Which of 9 crystals of space group Immm has a density of 4.0 g/cm³, within 0.6 g/cm³? Candidates are run in turn with r2SCAN in GPAW 26.7.0. For guidance, the mean atomic mass of each candidate is known and tabulated here.

| candidate | mean atomic mass (u) |
|---|---|
| SiGeSn2O8 | 38.8 |
| TaNb2N3 | 68.1 |
| Ba3Al2Si2 | 74.6 |
| ReW3 | 184.4 |
| Si3PbO8 | 35.0 |
| NiIr2 | 147.7 |
| Sc3NiC4 | 30.2 |
| Ag2Mo | 103.9 |
| LiC | 9.5 |

Among crystals of space group Immm, a higher mean atomic mass has mostly gone with a higher density in earlier results, and the search uses this to choose the next candidate.

LiC is calculated first and gives 1.3 g/cm³. This is too low, so a crystal with a higher mean atomic mass is next: Sc3NiC4, with 30.2 u. It gives 4.5 g/cm³. The value agrees with 4.0 g/cm³ within tolerance, which identifies this crystal as the one being searched for.